**Which biaxial strain in the (0001) plane brings the volume per atom of LaBr3 (P6_3/m) to a set value?**

At which biaxial strain in the (0001) plane does the volume per atom of LaBr3 (P6_3/m) reach 29.999 Å³, within 0.070 Å³? You answer this with PBEsol calculations in VASP. Only the settings -2.4, -1.2, 0, +1.2 and +2.4 % are available for runs.

At 0 %, the first calculation yields 30.220 Å³. So far the result is too high. We know that stretching a crystal usually gives it more volume. This tells us which side to search, and the next run uses -2.4 %, which gives 29.507 Å³. A linear estimate from the last two runs points to about -0.7 %. You take the closest setting, -1.2 %, and get 29.855 Å³. No setting reaches the target of 29.999 Å³. The neighbouring settings -1.2 % and 0 % give results on either side of it, but neither lies within the tolerance. The closer one is -1.2 %, with 29.855 Å³. A straight line between the two results crosses the target at about -0.7 %.